# Si5GeN8 (I-4): setting the minimum direct gap by biaxial strain in the (001) plane

For Si5GeN8 (I-4), the minimum direct gap depends on biaxial strain in the (001) plane. Which value gives 5.83 eV, within 0.02 eV? GLLB-SC calculations in GPAW decide. The structures were relaxed beforehand with PBEsol, a different method. We may pick from 0, +1, +2 and +3 %. No other setting can be run.

The first run, at 0 %, gives 5.92 eV. The first run used the setting at one end of the range. Its result was too high. Only settings on one side remain, so +2 % comes next. It gives 5.70 eV. Next comes a linear estimate. The last two runs point to about +0.8 %. At +1 %, the closest setting, the result is 5.83 eV. Close enough. The target of 5.83 eV is reached, and the search ends after three runs.